The volume per atom of HfPt2TeSe3S2 (Cm) as a function of biaxial strain in the (100) plane: search for the target value

For HfPt2TeSe3S2 (Cm), the biaxial strain in the (100) plane giving a volume per atom of 25.013 Å³ within 0.050 Å³ is located with PBE calculations in CP2K 2026.2. Calculations can be carried out only at -2.4, -1.6, -0.8 and 0 %.

The calculation at 0 % yields 25.360 Å³.

It is known that stretching a crystal usually gives it more volume. With the current value too high, −1.6 % was therefore chosen next, and 24.685 Å³ was obtained.

Linear estimation from the last two runs gives about −0.82 %. The run is made at −0.8 %, the closest available, with the result 25.034 Å³.

Since the target is reached within the tolerance, the search is complete.

For reference, the runs are tabulated below in the order of execution.

```
strain (%),volume per atom (Å³)
0,25.360
-1.6,24.685
-0.8,25.034
```